# Screening crystals of space group Pmmm by Fermi velocity

This search goes through 8 crystals of space group Pmmm to find one with a Fermi velocity of 5.7 ×10⁵ m/s, within 0.1 ×10⁵ m/s. Candidates are calculated one by one with LAK, using VASP. All structures had first been relaxed with r2SCAN. The properties were then calculated with another method.

The table below lists the mean atomic mass of each candidate, which is already known.

```
candidate	mean atomic mass (u)
Nb2AlCu	69.09
NbAlCuRu	71.13
ZrTaSi2	82.09
ZrHfSi2	81.47
ZrTiSi2	48.82
InCuAgIr	119.61
AlCuAgPt	98.37
ZrNbSi2	60.08
```

Earlier results for crystals of space group Pmmm show that those with a higher mean atomic mass mostly have a higher Fermi velocity. This rule guides the choice of the next candidate.

1. We start with AlCuAgPt, which gives 8.0 ×10⁵ m/s.
2. Too high. Following the rule of thumb, we pick ZrNbSi2, with a lower mean atomic mass of 60.08 u. The result is 5.7 ×10⁵ m/s.

This crystal meets the target of 5.7 ×10⁵ m/s within the tolerance. The search ends here, after two runs.